# Finding the biaxial strain in the (001) plane that brings Mg3CdHgSe4S (Pm) to a chosen volume per atom

To find where the volume per atom of Mg3CdHgSe4S (Pm) comes to 26.0 Å³, within 0.1 Å³, we vary the biaxial strain in the (001) plane and calculate each setting with PBEsol in VASP. Only the settings -1.2, 0, +1.2 and +2.4 % are available for calculation.

A first calculation at 0 % yields 26.4 Å³.

The value so far is too high. Since stretching a crystal usually gives it more volume, the next run moves to −1.2 %, which gives 26.0 Å³. That meets the target of 26.0 Å³ within the tolerance, so no further runs are needed.